This entry records a search among 8 crystals that contain tellurium for one with a minimum direct gap of 0.732 eV, to within 0.050 eV. Candidates are calculated one after another using PBEsol in VASP.

The table below lists the formation energy of the candidates, taken from previous calculations.

```
candidate,formation energy (eV/atom)
Sr2ZnTeO6 (I4/m),-2.121
Hg2PbTe2Se (Imm2),-0.139
Cd6TeSe3S2 (P31m),-0.542
K2Te (antifluorite),-0.997
Cd2TeSe (R3m),-0.452
Zn5HgTe6 (Pm),-0.346
Pb2TeS5 (C2/c),-0.140
ZnCd4Te5 (R3m),-0.371
```

The choice is guided by a trend seen in earlier results for crystals that contain tellurium: where the formation energy is higher, the minimum direct gap is mostly smaller.

First, ZnCd4Te5 was calculated, giving 0.630 eV. Too low. Following the rule of thumb, Cd2TeSe was chosen next for its lower formation energy of −0.452 eV/atom, and it gave 0.147 eV. The result for Cd2TeSe moved away from the target, contrary to the rule of thumb. The formation energy is evidently not the sole factor. The search continues. As the value is too low, the search moved to a lower formation energy, choosing K2Te (−0.997 eV/atom). The calculation gave 2.219 eV. The straight line through the two latest results met the target at a formation energy of about −0.606 eV/atom, and Cd6TeSe3S2, at −0.542 eV/atom, was the nearest candidate left. It gave 0.721 eV. The result matches the target of 0.732 eV, so this is the crystal that was looked for. The search took four runs.